## GaAs (zinc blende): adjusting thickness of a film with (110) faces to reach a chosen ionisation energy

At which thickness of a film with (110) faces does the ionisation energy of GaAs (zinc blende) come to 5.632 eV, within 0.020 eV? We answer this with HSE06 runs in VASP 6.6.1. We take structures that were relaxed beforehand with PBEsol, not with the method of these calculations. The setup allows runs at 4, 6, 8 and 10.1 Å and at no other settings.

We start at 8 Å and get 5.361 eV. That is too low, and one run does not show which way to go. A second run at 4 Å gives 5.646 eV. This is within the tolerance, so the search stops here.